Using r2SCAN in the unnamed plane-wave code, I searched for the uniaxial strain along z at which the calculated volume per atom of Ir (fcc) equals 14.53 Å³ to within 0.01 Å³. Calculations can be carried out only at the following settings: 0, +0.5, +1, +1.5, +2, +2.5 and +3 %.

The first run, at 0 %, gave 14.21 Å³.

It is known that stretching a crystal usually gives it more volume. As my value so far was too low, I moved to +1 %, where the calculation gave 14.35 Å³.

From a linear estimate through the last two points, the target should lie at roughly +2.29 %. I chose +2.5 % as the nearest available setting, which gave 14.57 Å³.

A straight line through the last two runs reaches the target at about +2.23 %. The nearest available setting is +2 %, which gave 14.50 Å³.

No available setting reached the target. The neighbouring settings +2 % and +2.5 % gave results on either side of 14.53 Å³, but neither fell within the tolerance. The closer of the two was +2 %, with 14.50 Å³, and a linear interpolation between them places the target at about +2.21 %.